Which of the crystals that contain strontium has the wanted bulk modulus?

Question: which of these 14 crystals that contain strontium reaches a bulk modulus of 169.0 GPa, within 6.0 GPa? We answer it with PBEsol in VASP 6.6.1, one candidate per run. Here is the formation energy for each candidate, taken from earlier calculations.

| candidate | formation energy (eV/atom) |
|---|---|
| BaSr2Hg3 (P-3m1) | -0.581 |
| Sr2ScTaO6 (Fm-3m) | -3.293 |
| Sr6SnPbO2 (Fm-3m) | -1.562 |
| SrCaNb2O6 (P4/mmm) | -2.919 |
| SrMg2AlIn (I4mm) | -0.218 |
| BaSr5H3N3 (P31m) | -0.662 |
| K2SrSb2O7 (I4/mmm) | -1.924 |
| SrCd2As2 (P-3m1) | -0.619 |
| SrCd2Sb2 (P-3m1) | -0.500 |
| SrCaOsH6 (F-43m) | -0.632 |
| Sr4SeS3 (Pm-3m) | -2.149 |
| Sr4SeO3 (Pm-3m) | -2.311 |
| Sr2ScTaO6 (P4/mmm) | -3.244 |
| SrCaTi2O6 (P4/mmm) | -3.250 |

Among crystals that contain strontium, the bulk modulus is mostly lower where the formation energy is higher. This is known from earlier results. We choose candidates with it in mind.

We start with K2SrSb2O7. Its bulk modulus comes out as 94.3 GPa.

This is too low. So we pick a crystal with a lower formation energy: Sr2ScTaO6 (Fm-3m), with -3.293 eV/atom. It gives 166.6 GPa.

This matches the target of 169.0 GPa. The search ends here.